The aim is to identify which of 11 crystals of space group P422 has an elastic constant C33 of 447.1 GPa, within 10.0 GPa. The elastic constant C33 is calculated for one candidate at a time with MACE-MPA-0 in MACE.

The following values of mean nearest-neighbour distance were taken from earlier calculations on the candidates.

```
candidate	mean nearest-neighbour distance (Å)
TaNbS8	2.2997
HfWTe8	2.8605
ZrHfGe2O8	1.8771
Mn2ZnIn8Cu	2.8052
HfWS8	2.3152
CoNiW8Si2	2.4720
TaNbSe8	2.5869
HfNbGe2O8	1.8844
TiWTe8	2.8388
Mn2In8CuAg	2.8229
TaNbTe8	2.8945
```

Earlier results for crystals of space group P422 show that those with a larger mean nearest-neighbour distance mostly have a lower elastic constant C33. This is used to guide the choice of candidates. A first calculation for Mn2ZnIn8Cu gave an elastic constant C33 of 81.5 GPa. As the last result is too low, HfNbGe2O8, with a smaller mean nearest-neighbour distance (1.8844 Å), was calculated next and gave 419.9 GPa. Being below the target, the result points to a smaller mean nearest-neighbour distance. For ZrHfGe2O8 (mean nearest-neighbour distance 1.8771 Å), the calculation gave 452.1 GPa. The value falls within the tolerance, so the search was stopped at this crystal.